**Finding a set minimum direct gap among crystals that contain cadmium**

This entry searches 11 crystals that contain cadmium for one with a minimum direct gap of 6.02 eV, within 0.10 eV. Candidates are calculated one by one with PBE0@PBE in GPAW 26.7.0. The crystal structures come from an earlier relaxation with PBEsol. For every candidate, the mean atomic mass is already known. It is listed below.

| candidate | structure | mean atomic mass (u) |
|---|---|---|
| ZnCd3Te4 | P-43m | 114.13 |
| ZnCd2F6 | P-3m1 | 44.91 |
| MgZn2CdO4 | Amm2 | 41.43 |
| Cd4Pb4SeS7 | Cm | 98.86 |
| La2CdSnO6 | P2_1/c | 60.49 |
| MgZnCd2Se4 | P222_1 | 78.80 |
| Zr2CdHgS6 | R32 | 68.78 |
| MgAl4CdO8 | F-43m | 26.62 |
| MgZn4CdTe6 | C2 | 96.99 |
| ZnCd2Se3 | I-4m2 | 87.85 |
| ZnCdSe2 | Cm | 83.93 |

For crystals that contain cadmium, earlier results indicate that the minimum direct gap is mostly smaller where the mean atomic mass is higher. The search uses this to decide which candidate to try.

The search starts with MgZn2CdO4. The result is 3.05 eV. That is too low. So the next candidate has a lower mean atomic mass: MgAl4CdO8, with 26.62 u. It gives 6.03 eV. This is the crystal searched for. The search ends.